Calculations with PBEsol in VASP are used to locate the share of Ga replaced by Al at which the Debye temperature of GaCuO2 (R-3m) reaches 470 K to within 8 K. Runs are limited to 0, 33.3, 66.7 and 100 %, and no intermediate settings are available.

Starting at 33.3 %, we obtain 515 K. Because this is above the target and one run cannot show the trend, a second run at 66.7 % is needed. It yields 564 K. A straight line through the last two runs reaches the target at about 3 %. The nearest available setting is 0 %, which gives 471 K. With this, the target of 470 K is met within the tolerance, and the search stops here.